The question is at which strain along [11-20] under uniaxial stress the volume per atom of Cu2AuI3 (P3m1) reaches 29.023 Å³, within 0.020 Å³, and PBE+D4 calculations in CP2K are used to find it. The choice is restricted to -2.4, -1.2, 0, +1.2 and +2.4 %, since those are the only settings at which runs can be made.

Starting at 0 %, the calculation yields 29.108 Å³. Because stretching a crystal usually gives it more volume, a result that is too high points toward -1.2 %. Running that setting gives 29.013 Å³. This is close enough to the target of 29.023 Å³, and the search ends after two runs. For exactly 29.023 Å³, the interpolation between runs points to roughly -1.07 %.